For AlGaSbP (R3m), the mean nearest-neighbour distance is to be brought to 2.444 Å, within 0.001 Å, by choosing the biaxial strain in the (0001) plane. Calculations with PBEsol in the unnamed plane-wave code at different settings settle the question. Here the available settings are -2.25, -1.5, -0.75 and 0 %, and results exist for no others.

The search opens with a run at -2.25 %, which gives 2.427 Å. We know that stretching a crystal usually moves its atoms apart. With the value so far too low, this tells us to continue with -0.75 %, and that run yields 2.438 Å.

A straight line through the last two runs reaches the target at about +0.07 %. The nearest available setting is 0 %, which gives 2.444 Å. Since this lies within the tolerance of the target value, we stop here, having made three runs in total.